At which pressure does the lattice parameter a of AlCu2Ag (P3m1) reach 4.20 Å, within 0.01 Å? Calculations with SevenNet-l3i5 in SevenNet 0.13.0 answer the question. Calculations are available only at 0, 2.5, 5 and 7.5 GPa.

Starting at 5 GPa, the result is 4.23 Å.

So far the value is too high. It is known that pressure usually shortens the lattice parameters, and this points to 7.5 GPa as the next setting. The calculation there gives 4.20 Å.

The target is reached within the tolerance, and the search finishes here.